At what pressure does AlGaAsP (Pmc2_1) have a change in volume per atom of −3.2 %, within 0.1 %? This is determined by calculation, using CHGNet 0.3.0 in the chgnet package. Only the settings 0.5, 1, 1.5 and 2 GPa are available for calculation.

The first run, at 1 GPa, gives −1.8 %.

The value is above the target. With only one point the direction is unknown, so we tried 2 GPa, which gives −3.2 %. This is within tolerance of the target, so the search ends after two runs.